# Tuning the mean nearest-neighbour distance of ZnCO3 (R-3c) by pressure

Using Quantum ESPRESSO 7.5 with PBEsol, I looked for the pressure at which the mean nearest-neighbour distance of ZnCO3 (R-3c) came to 1.4443 Å, allowing a deviation of 0.0010 Å. I was limited to runs at 0, 5, 10, 15 and 20 GPa, so no intermediate settings were tried.

My first run was at 0 GPa. It gave 1.4534 Å. Since pressure usually brings the atoms closer together and the current value was too high, the next run went to 5 GPa. That run gave 1.4447 Å. Since that was close enough to 1.4443 Å, no further runs were needed.